We search among 12 crystals that contain germanium for one with an electronic permittivity of 6.24 within 0.20, computing one candidate at a time with PBEsol in VASP.

We take the band gap of each candidate from earlier calculations and collect it in the table below.

```
candidate,band gap (eV)
Ge2N2O (Imm2),2.666
ZrHfGeSnO8 (Pm),2.041
Mg2GeSnP4 (I-4),1.482
Si2GeN4 (Imma),1.836
GeC3O8 (C2),4.201
HfTiGe2O6 (I4mm),1.487
TiGeO4 (P2_1/c),1.453
GeTeO4 (Cmmm),0.442
Hf2GeSnO8 (Immm),1.978
Cs2GeF6 (Fm-3m),6.288
TiGe3O8 (P2/m),1.303
SiGe2SnO8 (Pm),1.728
```

Among crystals that contain germanium, a larger band gap has mostly gone together with a lower electronic permittivity in earlier results, and the search makes use of this. We start with Mg2GeSnP4. The calculation gives 9.56. To lower the result, we pick GeC3O8, whose band gap is larger at 4.201 eV. The calculation gives 3.36. From a linear estimate through the last two points, the target lies at a band gap of about 2.938 eV. Ge2N2O, at 2.666 eV, comes closest and returns 4.15. To raise the result, we pick HfTiGe2O6, whose band gap is smaller at 1.487 eV. The calculation gives 6.22. We accept HfTiGe2O6, which gives 6.22 and thus meets the target after four runs.